# Screening of crystals that contain nitrogen for a target band gap

A band gap of 1.695 eV, within 0.070 eV, is the target for a search among 10 crystals that contain nitrogen. Each candidate is calculated in turn with vdW-DF-cx in SIESTA 5.4.2. Structural relaxation had been carried out separately, with PBEsol, prior to these calculations. Values of mean atomic mass, already known, are tabulated for the candidates below.

\begin{tabular}{lrr}
\hline
candidate & structure & mean atomic mass (u) \\
\hline
Hf2TiN3 & C2/m & 74 \\
TiN & P6\_3/mmc & 31 \\
WN & P6\_3/mmc & 99 \\
YSc4InN6 & Cm & 39 \\
ScAlN2 & Pmc2\_1 & 25 \\
Al2Ga2As3N & Pm & 54 \\
Ge2SiN4 & Pm & 33 \\
ZrHf2Si2GeN8 & C2 & 49 \\
Al5Ga5C6N2 & P3m1 & 32 \\
VMo2N & P6\_3/mmc & 64 \\
\hline
\end{tabular}

The choice is guided by earlier results for crystals that contain nitrogen, in which a higher mean atomic mass mostly came with a smaller band gap.

A value of 0.000 eV is calculated for the first candidate, TiN. As the last value lies below the target, ScAlN2, with a lower mean atomic mass of 25 u, follows. It yields 1.669 eV. The target of 1.695 eV is met, so this is the crystal that was looked for.